### Locating a target effective electron mass within crystals that contain zinc

Target: effective electron mass of 0.07 mₑ, tolerance 0.01 mₑ. Candidates: 11 crystals that contain zinc. Method: PBE+D3. Program: GPAW. Calculations are made one candidate at a time. Prior to these calculations, all structures were relaxed with PBEsol.

The band gap of each candidate, known from earlier calculations, is listed below.

| candidate | structure | band gap (eV) |
|---|---|---|
| Zn6Te3SeS2 | P-4m2 | 1.015 |
| CaZn2P2 | P-3m1 | 0.825 |
| Zn3Hg3SeS5 | P3m1 | 0.450 |
| MgZnGa4O8 | F-43m | 2.934 |
| Zn2Cd2SeS3 | P3m1 | 0.767 |
| Zn4SeS3 | Pm | 1.882 |
| Mg2ZnCdO4 | P3m1 | 0.947 |
| ZnCdTe2 | R3m | 0.840 |
| Mg2ZnHgTe4 | Cm | 1.025 |
| Zn2TeSe | P3m1 | 0.577 |
| Zn4SeS3 | P3m1 | 1.674 |

Earlier results for crystals that contain zinc show that those with a larger band gap mostly have a larger effective electron mass. This guides the choice of candidates.

1. Run 1, MgZnGa4O8: 0.26 mₑ.
2. Since the value exceeds the target, the search moves to a smaller band gap. Mg2ZnHgTe4, at 1.025 eV, gives 0.11 mₑ.
3. A straight line through the last two results puts the target at a band gap of about 0.516 eV. Of the remaining candidates, Zn2TeSe (0.577 eV) comes nearest. It gives 0.10 mₑ.
4. To lower the result, Zn3Hg3SeS5 is chosen, whose band gap is smaller (0.450 eV). Its value is 0.07 mₑ.

This is the crystal that was looked for. No further candidates are examined.